To find out at which pressure the band gap of AlB2N3 (C2/m) equals 3.31 eV within 0.01 eV, a series of SCAN runs was made in VASP. The crystal structures were relaxed with r2SCAN+rVV10 before these calculations. Runs exist for 0, 0.5, 1, 1.5 and 2 GPa and for no other settings.

A first calculation at 0 GPa comes out at 3.43 eV.

An extreme setting was tried first. The value there is too high. Only one direction is left open. Setting 0.5 GPa is run next. It yields 3.38 eV.

The last two points, joined by a straight line, hit the target at about 1.20 GPa. At 1 GPa, the nearest setting on offer, the result is 3.31 eV.

This hits the target. The setting is 1 GPa, with a value of 3.31 eV, found in three runs.